Adjusting pressure to reach a target minimum direct gap for CdCN2 (R-3m)

Using mBJ in VASP 6.6.1, I search for the pressure that gives CdCN2 (R-3m) a minimum direct gap of 4.22 eV, with a tolerance of 0.01 eV. For the structures, I used the result of a relaxation with PBEsol done before these runs. Calculations can be run at 0, 5, 10 and 20 GPa, but not at values in between or beyond these.

I start at 20 GPa, which gives 4.33 eV. Because the first run, at the end of the range, gave a value that was too high, I could only move in one direction. I chose 10 GPa and obtained 4.22 eV. With that, the target is met and no further runs are needed.